The aim is to find, among 13 crystals that contain tin, a crystal whose volume per atom is 26.3 Å³ to within 0.7 Å³. The volume per atom was computed with PBEsol in VASP, one candidate at a time.

We list below the mean atomic mass of all candidates, which is known beforehand.

```
candidate,structure,mean atomic mass (u)
Ge2Sn3Pb,Imm2,118
AgSn2,P6/mmm,115
HfSn2O6,I4/mmm,57
ZnCuAgSnTe4,Ama2,108
InCu3Au3Sn,Pmm2,127
SiSn6O8,P6_3mc,58
BaMn2SnO6,P4/mmm,46
Ge2SnPb5C2,R3m,132
GeSnTe2,P4/mmm,112
GeSn4C,P3m1,93
Hf2SiSnO8,Pm,53
Ge3SnS4,Cm,58
GaAu2Sn2Bi,P-4m2,152
```

The choice is guided by earlier results for crystals that contain tin: those with a higher mean atomic mass mostly also have a larger volume per atom.

The first candidate is ZnCuAgSnTe4, whose volume per atom comes out as 29.5 Å³.

Too high a value calls for a lower mean atomic mass. The next candidate is SiSn6O8, at 58 u, and it gives 17.9 Å³.

Fitting a straight line to the last two results gives a mean atomic mass of about 94 u for the target. The next candidate is GeSn4C (93 u), the nearest one remaining, which gives 26.5 Å³.

With 26.5 Å³, the result for GeSn4C is within the tolerance, and the search ends after three runs.